Sought: the biaxial strain in the (100) plane that gives YNbO4 (P2_1) a minimum direct gap of 2.609 eV ± 0.020 eV. Method: PBE. Program: ABINIT. The calculations used structures previously relaxed with PBEsol. Calculations are available only at -2.4, -1.6, -0.8 and 0 %.

Run 1: -1.6 %, result 2.750 eV.
The result lies above the target. To find out which way the value moves, a run at 0 % is made, giving 2.928 eV.
A straight line through the last two runs reaches the target at about -2.87 %. The nearest available setting is -2.4 %, which gives 2.622 eV.
This meets the target within the tolerance. No further runs were made.